## Screening indium-doped crystals for a target maximum gap near the Fermi level

The task is to find, among 10 indium-doped crystals, a crystal whose maximum gap near the Fermi level is 0.935 eV within 0.080 eV. Each candidate is computed in turn with PBEsol in VASP 6.6.1.

Earlier calculations give the following values of distance to the site's neighbours for the candidates.

| candidate | crystal structure | defect | mean distance to neighbours (Å) |
|---|---|---|---|
| Mg3ZnO4 | Pmm2 | In-doped, +0.75% biaxial strain in the (010) plane, cell of 32 atoms | 2.147 |
| ZnSiAs2 | I-42d | In-doped, cell of 32 atoms | 2.586 |
| Mg2Cd2Te3S | Pmm2 | In-doped, cell of 32 atoms | 2.890 |
| SrTiO3 | I4/mcm | In-doped, cell of 40 atoms | 2.099 |
| Mg3ZnSe4 | Cmmm | In-doped, cell of 32 atoms | 2.763 |
| CdPbS2 | R-3m | In-doped, cell of 28 atoms | 2.841 |
| ZnCd2Te3 | P3m1 | In-doped, cell of 24 atoms | 2.925 |
| MgZn3O4 | P3m1 | In-doped, cell of 32 atoms | 2.098 |
| Mg3B2O6 | Pnnm | In-doped, cell of 44 atoms | 2.321 |
| CdSi2SnO7 | C2 | In-doped, cell of 33 atoms | 2.030 |

Earlier results for indium-doped crystals show that those with a larger distance to the site's neighbours mostly have a smaller maximum gap near the Fermi level. This guides the choice of the next candidate.

We begin with In-doped SrTiO3 and obtain 1.939 eV.

To bring the value down, In-doped ZnSiAs2 is calculated (distance to the site's neighbours 2.586 Å, larger): 0.902 eV.

Here we have found the crystal in question, and no further run is needed.